# Hunting for a particular minimum direct gap among crystals of space group P3m1

Which of 9 crystals of space group P3m1 has a minimum direct gap of 0.742 eV, to within 0.100 eV? To find out, the minimum direct gap is calculated for one candidate at a time with mBJ in VASP 6.6.1. The structures used here come from an earlier relaxation with PBE, a different method from the one used for the values.

The mean atomic mass of each candidate is already known, and is listed below.

```
candidate  mean atomic mass (u)
HgCdSe2                  117.74
AlGa2SbP2                 58.36
MgZn7O8                   38.12
AlGaBN3                   24.92
ZnBeTeSe                  70.24
GaInAs2                   83.60
SiC                       20.05
MgCd3Se4                  84.68
Zn2TeSe                   84.33
```

The choice is guided by what earlier results show for crystals of space group P3m1: those with a higher mean atomic mass mostly have a smaller minimum direct gap.

We start with AlGaBN3, which gives 4.082 eV.

Too high, so we turn to a higher mean atomic mass, choosing MgCd3Se4 (84.68 u), which gives 2.147 eV.

To bring the value down, the next choice has a higher mean atomic mass: HgCdSe2, at 117.74 u, giving 0.750 eV.

That settles it: this is the crystal that meets the target of 0.742 eV.